This memo reports a search among 12 crystals that contain nickel for one with a Drude plasma energy of 5.947 eV, to within 0.100 eV. Candidates are calculated one after another with PBEsol using the unnamed plane-wave code. Earlier calculations give the Fermi velocity for every candidate, as listed below.

| candidate | structure | mean Fermi velocity (×10⁵ m/s) |
|---|---|---|
| AlNiWMo | F-43m | 3.081 |
| NiAuPdSn | P3m1 | 4.703 |
| NiCu3 | Cmmm | 4.573 |
| TiAlNiIr | P4mm | 3.397 |
| Ti2NiMo | P4/mmm | 2.944 |
| NiCuSn2 | P-3m1 | 8.651 |
| NiW | CsCl type | 3.158 |
| AlNiCu | P3m1 | 4.927 |
| TiNi3 | Cu3Au type | 1.979 |
| AlNi | R-3m | 6.399 |
| VNi3 | I4/mmm | 2.733 |
| BaNiCu2 | R3m | 4.747 |

As earlier results for crystals that contain nickel show, a higher Fermi velocity usually means a higher Drude plasma energy. Candidates are chosen with this in mind.

A first calculation for VNi3 returns 3.869 eV. The value is below target. A higher Fermi velocity should help, so AlNi (Fermi velocity 6.399 ×10⁵ m/s) was run next and gives 6.356 eV. Too high. Moving to a lower Fermi velocity, the next candidate is AlNiCu (4.927 ×10⁵ m/s), which gives 5.921 eV. That matches the target of 5.947 eV, and the search ends after three runs.